There are 12 point defects in crystals that contain silicon to choose from. We want one with a maximum gap near the Fermi level of 5.212 eV, give or take 0.100 eV. Each candidate is calculated in turn with r2SCAN in the unnamed code.

Past calculations have worked out the distance to the site's neighbours for each of these crystals. The table below collects them.

```
candidate      crystal structure                             defect  mean distance to neighbours (Å)
ScSiSe3                        –  Ge-doped, sheet, cell of 40 atoms                           2.3537
ZrHfSi2O8                     Cm                            12.5% V                           1.9434
Si3GeO8                       C2         Ga-doped, cell of 48 atoms                           1.8106
Ca3SiO                      Imma                            8.33% S                           2.5796
Si3N4                     P6_3/m                           16.7% Nb                           1.9741
Si                          Cmcm         Bi-doped, cell of 60 atoms                           2.6612
In2Si2O7                    C2/m                           12.5% Nb                           1.8561
Si5Ge7Sn2                   Imm2         Al-doped, cell of 28 atoms                           2.4903
LiSiBO4                      I-4         Sn-doped, cell of 35 atoms                           2.0534
Ag2HgSiTe2Se2                 C2         Cu-doped, cell of 32 atoms                           2.5639
Si7Ge3                        Cm         As-doped, cell of 30 atoms                           2.4383
ZnAl6SiN8                     Pm          O-doped, cell of 32 atoms                           1.9944
```

For point defects in crystals that contain silicon, earlier results point one way. When the distance to the site's neighbours is larger, the maximum gap near the Fermi level is mostly smaller. That helps decide which candidate to try. The first candidate is ZrHfSi2O8 with 12.5% V. Its maximum gap near the Fermi level comes out at 1.482 eV. Too low. Ga-doped Si3GeO8 has a smaller distance to the site's neighbours, namely 1.8106 Å, so it comes next. It gives 5.237 eV. That matches the target of 5.212 eV. The search ends here, after two runs.